**Share of Sr replaced by Ba and the density of SrCa5 (C2/m)**

Target: a density of 1.894 g/cm³ for SrCa5 (C2/m), within 0.010 g/cm³. Variable: share of Sr replaced by Ba. Method: PBE in the unnamed code. The calculations can be done at 0, 33.3, 66.7 and 100 % and at no other setting.

Start at 66.7 %. Result: 1.980 g/cm³.

Too high. A single run cannot tell which way to go. The next run is at 0 %: 1.807 g/cm³.

From the last two runs, a straight line puts the target at about 34 %. At 33.3 % the value is 1.895 g/cm³.

This lies within the tolerance. The search ends.